# Finding the strain along [110] under uniaxial stress at which Pt (fcc) reaches a target mean nearest-neighbour distance

Here the strain along [110] under uniaxial stress is varied until the mean nearest-neighbour distance of Pt (fcc) comes to 2.702 Å, allowing 0.003 Å either way. Each run is a PBEsol calculation in ABINIT 10.8.3. Only the following settings can be run: -2.4, -1.6, -0.8 and 0 %.

The first run, at 0 %, gives 2.769 Å. Here it helps to recall that stretching a crystal usually moves its atoms apart. The value is currently too high, so the next run uses -1.6 % and gives 2.724 Å. A linear estimate based on the last two runs suggests -2.38 %. The closest setting is -2.4 %, and the calculation there gives 2.702 Å. That falls within the tolerance around the target, which ends the search.

The full list of runs, in the order they were carried out, is below.

| strain (%) | mean nearest-neighbour distance (Å) |
|---|---|
| 0 | 2.769 |
| -1.6 | 2.724 |
| -2.4 | 2.702 |